# Screening crystals of three elements for a given minimum direct gap

The question here is which of 12 crystals of three elements has a minimum direct gap of 3.161 eV, within 0.100 eV. The minimum direct gap was calculated with MGGAC in VASP, for one candidate at a time. We did not relax the structures again. They had already been relaxed with HSE06.

We list below the mean atomic mass of all candidates, which is known beforehand.

```
candidate         structure  mean atomic mass (u)
AlCuO2             P6_3/mmc                    31
CdGeP2                I-42d                    62
BaSrO2                P-3m1                    64
BaSnO3     cubic perovskite                    61
GaCuS2                I-42d                    49
YTaO4                  P2/c                    56
Ge2Bi2S5                 Cm                    80
LaAlO3                 R-3c                    43
V2Zn2O7                C2/m                    31
Li3NbO4               I-43m                    22
ZnGeSe3                 R-3                    75
SrCaO2                P-3m1                    40
```

Earlier results for crystals of three elements show that those with a higher mean atomic mass mostly have a smaller minimum direct gap. We use this to guide the choice of candidates. We started with Ge2Bi2S5, which gives 1.121 eV. Too low a value calls for a lower mean atomic mass. The next candidate is GaCuS2, at 49 u, and it gives 1.651 eV. This is below the target, so we turned to V2Zn2O7, whose mean atomic mass of 31 u is lower. Its result is 3.149 eV. This crystal satisfies the target of 3.161 eV, which ends the search.